The aim was to find the thickness of a film with (001) faces at which the mean nearest-neighbour distance of Sn (I4_1/amd) reached 2.989 Å, within 0.005 Å. This was answered with SevenNet-l3i5 calculations in SevenNet 0.13.0. Only the settings 4, 6.5, 8.9 and 11.3 Å were available for the runs.

The run at 11.3 Å came first and gave 3.051 Å. After the first run at an extreme setting gave a value that was too high, the search was limited to settings on one side. The result for 8.9 Å was 2.992 Å. That met the target of 2.989 Å within the tolerance, so the search stopped.